Screening crystals of space group R-3m that contain boron for a specified Grüneisen parameter

Among 11 crystals of space group R-3m that contain boron, we seek a Grüneisen parameter of 1.726, within 0.010. Each trial is one PET-OMAD-S calculation in UPET 0.3.1.

From earlier calculations, the candidates have the following values of Debye temperature.

| candidate | elastic Debye temperature (K) |
|---|---|
| Hf2TiB6 | 751.1 |
| Y2MgB6 | 796.7 |
| TaAl2B6 | 753.4 |
| Ta2AlB6 | 660.0 |
| ScTi2B6 | 1135.5 |
| Nb2VB6 | 885.8 |
| ZrV2B6 | 989.6 |
| Mg2HfB6 | 812.7 |
| Ti2VB6 | 1161.4 |
| YMg2B6 | 889.9 |
| Zr2TiB6 | 939.4 |

Use the trend found earlier for crystals of space group R-3m that contain boron: a higher Debye temperature mostly means a smaller Grüneisen parameter.

The search begins with Ti2VB6, giving 1.256.

This is too low, so a crystal with a lower Debye temperature comes next: Ta2AlB6, with a Debye temperature of 660.0 K. It gives 1.722.

This crystal meets the tolerance and ends the search.